**Finding the biaxial strain in the (010) plane at which HfVO4 (P2_1) has the desired density**

Calculations with PBE, run in Quantum ESPRESSO, are used to find the biaxial strain in the (010) plane that gives HfVO4 (P2_1) a density of 6.917 g/cm³ within 0.010 g/cm³. Calculations are possible at 0, +1, +2 and +3 % and at no other settings.

A first run is made at 0 %. It gives 7.108 g/cm³. The value obtained is too high. Physically, stretching a crystal usually lowers its density. The search accordingly proceeds to +2 %, with a result of 6.971 g/cm³. From a straight line through the last two points, about +2.8 % is expected to meet the target. The nearest setting is +3 %, and it gives 6.911 g/cm³. The result lies within the tolerance of the target value, so the search is complete after three runs.